Using UPET 0.3.1 with PET-OMAD-S, we search for the pressure at which AlCo (CsCl type) has a shear modulus of 132.18 GPa, to within 1.00 GPa. Runs can be done at 0, 3, 6, 9 and 12 GPa, but not at any setting in between or beyond.

The search begins at 6 GPa, with a result of 126.49 GPa. We are below the target, and with only one run we cannot say which way to go. Trying 3 GPa gives 120.40 GPa. From a straight line through the two latest results, the target should be reached at about 8.8 GPa. Running at 9 GPa, the nearest option, gives 132.56 GPa. This lies within the tolerance, and we stop here after three runs.